### Search among crystals of four elements for a specified minimum direct gap

A crystal with a minimum direct gap of 1.338 eV, within a tolerance of 0.200 eV, is sought among 10 crystals of four elements. Calculations are performed one crystal at a time, with PBE in Quantum ESPRESSO.

The mean nearest-neighbour distance of each candidate is known from earlier calculations and is listed below.

```
candidate           mean nearest-neighbour distance (Å)
Sc4AlInN6 (Cmmm)                                  2.178
Sr2TiSi2O8 (P4bm)                                 1.789
BaZrAl2O6 (R32)                                   2.017
Mg5Te2SeS2 (I-4m2)                                2.599
MgZn2HgSe4 (Pmm2)                                 2.531
YSc2InN4 (P2/m)                                   2.296
AlIn4As2P3 (R3m)                                  2.538
AlIn2As2P (Imm2)                                  2.544
MgZr2ZnO6 (R3)                                    2.041
TaNbH2O6 (R-3)                                    1.575
```

Among crystals of four elements, a larger mean nearest-neighbour distance has mostly been found together with a smaller minimum direct gap in earlier results, and the search is guided accordingly.

Starting with AlIn4As2P3, a value of 0.232 eV was obtained. To bring the value up, the next pick had a smaller mean nearest-neighbour distance. It was Sc4AlInN6, whose mean nearest-neighbour distance was 2.178 Å, and the result was 0.539 eV. Being below the target, the result points to a smaller mean nearest-neighbour distance. For MgZr2ZnO6 (mean nearest-neighbour distance 2.041 Å), the calculation gave 4.241 eV. The range from 2.041 Å to 2.178 Å is indicated for the mean nearest-neighbour distance of the wanted crystal by the results so far and by the rule used to guide the search. No untried candidate is found in that range, so the search is closed without a result. The closest value obtained was that of Sc4AlInN6, 0.539 eV.